A search among crystals that contain indium for a specified elastic constant C12

Which of 13 crystals that contain indium has an elastic constant C12 of 133 GPa, within 3 GPa? The elastic constant C12 is calculated for one candidate at a time with MACE-MPA-0 in MACE 0.3.16. The table below lists the formation energy of each candidate, taken from previous calculations.

\begin{tabular}{lr}
\hline
candidate & formation energy (eV/atom) \\
\hline
InCdSbS (R3m) & -0.34 \\
In2Ni3Ag (P6/mmm) & 0.03 \\
InAlN2 (P3m1) & -0.60 \\
YSc4InN6 (P4mm) & -1.51 \\
Al3InO6 (R-3) & -2.73 \\
In2AsP (F-43m) & -0.23 \\
ScInCdO4 (R3m) & -2.21 \\
InAgAuPd (R-3m) & -0.23 \\
AlGaInN3 (P3m1) & -0.56 \\
Y2ScInO6 (R3) & -3.18 \\
V4InAuSe8 (F-43m) & -0.58 \\
AlIn5As2P4 (P3m1) & -0.27 \\
InCuIr4O8 (F-43m) & -0.70 \\
\hline
\end{tabular}

For crystals that contain indium, previous results indicate that the elastic constant C12 is mostly lower where the formation energy is higher. The choice of candidates is guided accordingly.

The first candidate is InAgAuPd, with an elastic constant C12 of 93 GPa. The last value being too low, YSc4InN6 follows, with a lower formation energy of -1.51 eV/atom. It returns 65 GPa. Against expectation, YSc4InN6 gives a value further from the target. Formation energy evidently does not decide the outcome alone, and the search proceeds. Since the value falls short of the target, the next candidate has a lower formation energy. This is Y2ScInO6 (-3.18 eV/atom), which yields 133 GPa. With this result inside the tolerance, the crystal is identified and the search stops.